The task is to bring the density of MgZnSnO4 (Imma) to 5.558 g/cm³, within 0.010 g/cm³, by changing the pressure. Each run is a PBEsol calculation in VASP. We can only run the calculation at 0, 1.5, 3 and 6 GPa. No other settings are available.

At 0 GPa, the first run gives 5.506 g/cm³.

The last run gives a value that is too low. The next setting follows from the fact that pressure raises the density. It is 1.5 GPa, and it gives 5.561 g/cm³. This meets the target. The search is over after two runs.